We searched for the biaxial strain in the (010) plane at which CdSnO3 (C2/m) had a band gap of 0.378 eV, allowing a deviation of 0.010 eV. All runs used PBEsol in VASP. We could only run calculations at -1, 0, +1 and +2 %, so we limited the search to these settings.

We started at 0 % and got 0.404 eV. Too high. One run did not tell us the direction, so we made a second one at +2 % and got 0.261 eV. The runs at 0 % and +2 % bracketed the target. We picked +1 % between them and got 0.336 eV. The results for 0 % and +1 % lay on either side of the target of 0.378 eV, but each was outside the tolerance. Because 0 % and +1 % were adjacent settings, the search stopped here. The nearest result came from 0 %, at 0.404 eV. Interpolating linearly, we found that the target would be met at about +0.4 %.

For reference, every run from the steps above is collected here in the order it was carried out.

| strain (%) | band gap (eV) |
|---|---|
| 0 | 0.404 |
| 2 | 0.261 |
| 1 | 0.336 |